Question: which of 11 crystals that contain magnesium has a minimum optical phonon frequency of 161 cm⁻¹, within 6 cm⁻¹? The minimum optical phonon frequency is calculated with PBE in VASP, one candidate at a time.

Table: bulk modulus for each candidate, from earlier calculations.

```
candidate   structure  bulk modulus (GPa)
Mg2ZnCdS4        P3m1                  57
MgZn2CdO4          Pm                 114
MgZn2CdSe4      P-42m                  51
Mg4ZrSiO8        C2/m                 143
Mg4SiSnO8       F-43m                 150
MgS2             R-3m                  58
Y2MgTe4         P-6m2                  33
Mg2SiSnO6          R3                 157
MgGeO3            R32                 171
MgSe         wurtzite                  45
MgCd2HgSe4       Pmm2                  44
```

The choice uses a trend from earlier results for crystals that contain magnesium: where the bulk modulus is higher, the minimum optical phonon frequency is mostly higher. The first candidate is Mg2ZnCdS4. Its minimum optical phonon frequency comes out as 38 cm⁻¹. Since the value is too low, the next candidate has a higher bulk modulus: Mg4SiSnO8, with 150 GPa. Result: 161 cm⁻¹. That is the crystal we were looking for, found after two runs.